We search for the biaxial strain in the (001) plane that brings the band gap of ZnCdP2S6 (C2) to 3.04 eV. The tolerance is 0.02 eV. All runs use HSE06@PBE in GPAW. Structure relaxation was done separately, with PBE+D3(BJ). Runs are possible only at -2, -1, 0, +1 and +2 %.

A run at +1 % comes first. It gives 2.92 eV. This lies below the target. A second run at +2 % should show which way to go. It yields 2.80 eV. A linear estimate from the last two runs points to about 0.0 %. We run at 0 %, the closest setting available. The result is 3.03 eV. This is close enough to the target of 3.04 eV. The search is complete.